This memo sets out a search among 14 crystals that contain boron for a mean nearest-neighbour distance of 2.2167 Å within 0.0300 Å, calculating one candidate at a time with rev-vdW-DF2 in VASP. Known values of mean atomic mass for the candidates are as follows.

```
candidate  structure  mean atomic mass (u)
AlB2PN2         P3m1                 17.93
Al2B4P3N3       P3m1                 19.35
AlBSb2          C2/m                 70.33
B2AsN             C2                 27.64
AlBP2           Pmm2                 24.93
AlB7Sb8         Pmm2                 67.30
B7SbN8          Amm2                 19.34
Ga2B2AsN3      P-6m2                 34.75
B3SbN4         P-6m2                 26.28
AlGa3B2N6       Amm2                 28.48
ScBN2           Pmmn                 20.95
AlB3N4         P-6m2                 14.43
B3P2N           Cmcm                 18.06
AlBN2          P-62m                 16.45
```

Earlier results for crystals that contain boron show that those with a higher mean atomic mass mostly have a larger mean nearest-neighbour distance. This guides the choice of candidates. Starting with B2AsN, the mean nearest-neighbour distance comes out at 1.5955 Å. Next comes AlBSb2, chosen for its higher mean atomic mass of 70.33 u because the last result was too low, and it yields 2.2187 Å. The result lies within tolerance of the target of 2.2167 Å, so the search closes with this crystal.